# Matching a target density in VP (NiAs type) through the share of P replaced by As

At what share of P replaced by As does VP (NiAs type) get a density of 6.75 g/cm³, within 0.09 g/cm³? Calculations with PBEsol in GPAW answer that. Settings other than 0, 33.3, 50, 83.3 and 100 % could not be run, so only those values are covered.

I began at 0 % and got 5.23 g/cm³. With the first run at the end of the range already too low, the search could only move one way. Running 50 % gave 6.22 g/cm³. From a linear estimate through the last two runs, the target should be near 77 %. The closest available setting, 83.3 %, gives 6.81 g/cm³. With that, the target is met within tolerance and no further runs are needed.